**Locating a crystal of a given density of states near the Fermi level among crystals that contain titanium**

Which of 8 crystals that contain titanium reaches a density of states near the Fermi level of 0.279 states/eV per atom within 0.008 states/eV per atom? We answer this by calculating each candidate in turn with TASK in VASP 6.6.1. A relaxation with r2SCAN precedes these calculations and fixes the structures.

Each candidate comes with a known mean atomic mass, listed below.

```
candidate,structure,mean atomic mass (u)
TiSe2,rutile,68.60
TiMn2Ga5,I4/mmm,63.29
Ti4O,Pm-3m,41.49
TiGa5Cu2,I4/mmm,65.45
HfTi2NbN4,P4/mmm,52.89
TiPbSe3,cubic perovskite,98.40
Ba2TiTaO6,Fm-3m,59.95
TiCoN2,P3m1,33.70
```

Among crystals that contain titanium, a higher mean atomic mass mostly goes with a lower density of states near the Fermi level, according to earlier results. The search uses this to pick the next candidate.

The search starts with Ti4O and yields 0.649 states/eV per atom.

Since the value lies above the target, we choose a higher mean atomic mass and calculate TiPbSe3 (98.40 u), which gives 0.283 states/eV per atom.

The search therefore ends with this crystal after two runs.